Task: find the thickness of a film with (11-20) faces at which the density of states near the Fermi level of NbN (WC type) reaches 0.533 states/eV per atom within 0.004 states/eV per atom, using PBEsol calculations in CP2K. Runs can be made at 4.4, 5.9, 7.4 and 8.9 Å only.

At 4.4 Å: 0.833 states/eV per atom. Since the first run, at an end setting, already gave a value that is too high, only one side is left. Next: 7.4 Å, giving 0.547 states/eV per atom. Going on in the same direction, the run at 8.9 Å gives 0.536 states/eV per atom. This is within the tolerance of the target, so the search ends.